Elastic constant C33 across crystals that contain vanadium: a screening study

Which of the 10 crystals that contain vanadium reaches an elastic constant C33 of 47.64 GPa, within 8.00 GPa? To answer this, PET-OMAD-S calculations in UPET 0.3.1 are run for one candidate at a time. From earlier calculations, the volumes per atom of the candidates are as follows.

| candidate | volume per atom (Å³) |
|---|---|
| HfTaVC2 (R3m) | 12.252 |
| Hf2Ti2VN5 (R-3m) | 9.956 |
| Ta3Nb2VN6 (P321) | 10.985 |
| Ti5V2C2N5 (R3m) | 9.177 |
| HfVCN (R3m) | 10.188 |
| TaNb2VC4 (I-4m2) | 10.513 |
| HfV5CN5 (P3m1) | 9.023 |
| V2Se5 (I4/mmm) | 33.166 |
| VWSi2Ge2 (P4/mmm) | 13.748 |
| VWMo2Si8 (I-4m2) | 13.121 |

Guiding the choice is a trend seen in earlier results for crystals that contain vanadium, where a larger volume per atom mostly goes with a lower elastic constant C33. A first calculation, for HfTaVC2, yields an elastic constant C33 of 395.71 GPa. This is too high, so a crystal with a larger volume per atom is next: V2Se5, with 33.166 Å³. It gives 42.07 GPa. Its value matches the target of 47.64 GPa within the tolerance, so the search ends here.